Goal: a volume per atom of 14.756 Å³ for Ga3In2AsN4 (P1), within 0.010 Å³, by choice of strain along [001] under uniaxial stress. The runs are done with PBEsol in the unnamed plane-wave code. The calculations can be set up for the following settings and no others: 0, +0.8, +1.6 and +2.4 %.

At +0.8 %, the first calculation yields 14.790 Å³. So far the result is too high. We know that stretching a crystal usually gives it more volume. This points to 0 % as the next setting, which gives 14.736 Å³. The search ends without a setting inside the tolerance. The results for 0 % and +0.8 %, which are neighbours, enclose the target of 14.756 Å³. Of these, 0 % comes closest with 14.736 Å³. Drawing a straight line between them gives about +0.30 % for the target.